The aim is an elastic constant C11 of 162 GPa for CdNi2Pb (P-6m2), with a tolerance of 1 GPa. The required share of Cd replaced by Hg is located by a series of PET-OMat-S calculations in UPET. The settings considered here are restricted to 0, 33.3, 66.7 and 100 %.

A first calculation at 33.3 % gives 159 GPa. The result falls short of the target. A second run, at 100 %, is needed to establish the direction, and it gives 153 GPa. The direction of the previous step was incorrect. At 0 %, on the other side, 162 GPa is obtained. The result is therefore sufficiently close to the target of 162 GPa, and no further runs were needed.